Tuning the Young's modulus of Be (hcp) through the pressure

To find the pressure at which Be (hcp) attains a Young's modulus of 371 GPa, within 2 GPa, we performed a series of PBEsol calculations with Quantum ESPRESSO. Since runs are possible only at 0, 1.5, 3, 4.5 and 6 GPa, the answer is restricted to these values.

An initial calculation at 0 GPa yields 337 GPa. With the first run at the edge of the range giving too low a value, the search could continue in one direction only, and the run at 3 GPa then gave 355 GPa.

Drawing a straight line through the last two points suggests that the target is reached at roughly 5.7 GPa. At the nearest available setting, 6 GPa, the calculation yields 372 GPa. This is close enough to the target of 371 GPa to fall within the tolerance, which ended the search.